**Finding the pressure that gives ReCl6 (R-3) a chosen maximum atomic spin moment**

At which pressure does the maximum atomic spin moment of ReCl6 (R-3) reach 0.736 μB, within 0.009 μB? Calculations with rev-vdW-DF2 in VASP 6.6.1 answer this. Calculations are available only at the following settings: 0, 2, 4 and 6 GPa.

A first run at 4 GPa yields 0.681 μB. Too low, then. One result alone does not show the direction, so the next run is at 0 GPa. The result is 0.772 μB. From a straight line through the two most recent results, the target lies at about 1.6 GPa. So the next run is at 2 GPa, the nearest available setting. It gives 0.742 μB. With this, the target of 0.736 μB is met within the tolerance, and the search is complete.